### Setting the volume per atom of SnPb4Se5 (I4/mmm) through the choice of strain along [001] under uniaxial stress

At which strain along [001] under uniaxial stress does the volume per atom of SnPb4Se5 (I4/mmm) reach 28.055 Å³, within 0.040 Å³? PET-OMAD-S calculations in UPET answer this. The available settings are -1.6, -0.8, 0, +0.8 and +1.6 %, and no others.

The run at +0.8 % comes first and returns 28.224 Å³. So far the result is too high, and stretching a crystal usually gives it more volume. The search therefore moves to 0 % and obtains 28.038 Å³.

That meets the target 28.055 Å³ within the tolerance. Search complete after two runs. Exactly 28.055 Å³ would require about +0.073 %, by interpolation between the runs.